Searching gallium-doped crystals for a target substitution energy

The aim is to find which of 10 gallium-doped crystals has a substitution energy of 1.30 eV to within 0.06 eV. Candidates are taken one at a time and calculated with PET-OMAD-S+D3(BJ) in UPET 0.3.1.

From earlier calculations, the distance to the site's neighbours of each candidate is already known. The values are listed below.

| candidate | crystal structure | defect | mean distance to neighbours (Å) |
|---|---|---|---|
| In5As4P | R3m | Ga-doped, cell of 30 atoms | 2.452 |
| ZnCu2GeS4 | I-42m | Ga-doped, cell of 40 atoms | 2.262 |
| Si7Ge6C | R3 | Ga-doped, cell of 28 atoms | 2.379 |
| Cu2ZnSnSe4 | I-4 | Ga-doped, cell of 32 atoms | 2.435 |
| AlP | zinc blende | Ga-doped, cell of 32 atoms | 2.341 |
| GeSn3O8 | Cmmm | Ga-doped, cell of 24 atoms | 1.997 |
| Al5In2Sb6As | Cm | Ga-doped, cell of 28 atoms | 2.619 |
| Cu2ZnSnS4 | I-42m | Ga-doped, cell of 32 atoms | 2.294 |
| AlInAsP | P3m1 | Ga-doped, cell of 36 atoms | 2.431 |
| SiGeO4 | P-42_1m | Ga-doped, cell of 24 atoms | 1.927 |

In gallium-doped crystals, as earlier results show, the substitution energy mostly decreases as the distance to the site's neighbours becomes larger. This served as our guide in the search. Our first candidate, Ga-doped Cu2ZnSnSe4, gives a substitution energy of 0.32 eV. To bring the value up, we take Ga-doped GeSn3O8, which has a smaller distance to the site's neighbours (1.997 Å). This gives 1.31 eV. This crystal therefore meets the requirement, which completes the search after two runs.